This section follows a search for the biaxial strain in the (0001) plane that gives MgMoN2 (P6_3/mmc) a minimum direct gap of 2.40 eV, within 0.01 eV, the minimum direct gap being calculated with HSE06@PBE in GPAW. Before these calculations were made, the structures had been relaxed with a different method, PBEsol. The calculations, however, can be carried out only at the settings -2, -1, 0, +1 and +2 %, and the answer must therefore be sought among these values.

At 0 %, the starting point, the result is 2.32 eV. Being too low, this calls for a change of setting, but its direction cannot be told from one run. A second run at +1 % gives 2.26 eV. A straight line through the last two runs reaches the target at about -1.3 %. The nearest available setting is -1 %, which gives 2.40 eV. The value is within the tolerance, so the search stops at this point.

Taken together, the runs form the sequence set out in the following table.

| strain (%) | minimum direct gap (eV) |
|---|---|
| 0 | 2.32 |
| 1 | 2.26 |
| -1 | 2.40 |